We searched 11 films with (11-20) faces for one with a band gap of 3.224 eV, within 0.100 eV, calculating the band gap of each candidate in turn with r2SCAN+D3(BJ)-ATM in the unnamed code. The table below gives the mean nearest-neighbour distance for each candidate, taken from calculations made earlier.

```
candidate,crystal structure,film,mean nearest-neighbour distance (Å)
AlGaInP3(11-20),P3m1,4.0 Å,2.320
VGe2(11-20),P6_222,6.3 Å,2.519
GaInF6(11-20),R-3,7.8 Å,1.874
Ga2SbAs(11-20),P3m1,8.4 Å,2.474
In4CdSb4S(11-20),R3m,4.5 Å,2.684
AlInSbAs(11-20),P3m1,10.9 Å,2.536
SrTa2O6(11-20),P-31m,5.3 Å,1.942
In4AsP3(11-20),P3m1,8.4 Å,2.529
KCaCO3F(11-20),P-6m2,10.3 Å,1.762
KBrO3(11-20),R3m,17.8 Å,1.886
LaYO3(11-20),P-3m1,7.5 Å,2.224
```

Earlier results for films with (11-20) faces showed that those with a larger mean nearest-neighbour distance mostly had a smaller band gap, and this guided the choice of candidates.

The calculation for the first candidate, VGe2(11-20), gave 0.000 eV. Because the last result was too low, KBrO3(11-20), with a smaller mean nearest-neighbour distance of 1.886 Å, was calculated next and gave 4.311 eV. A linear estimate from the last two results placed the target near a mean nearest-neighbour distance of 2.046 Å. The closest remaining candidate was SrTa2O6(11-20) (1.942 Å), which gave 4.915 eV. SrTa2O6(11-20) did not follow the rule of thumb, and its result ended further from the target. The mean nearest-neighbour distance therefore did not fully decide the outcome, and we carried on. Because the last result was too high, AlGaInP3(11-20), with a larger mean nearest-neighbour distance of 2.320 Å, was calculated next and gave 2.309 eV. A straight line through the last two results put the target at a mean nearest-neighbour distance of about 2.187 Å. Of the candidates left, LaYO3(11-20) came nearest, at 2.224 Å, and it gave 3.178 eV. This crystal met the requirement, and no further candidates were checked.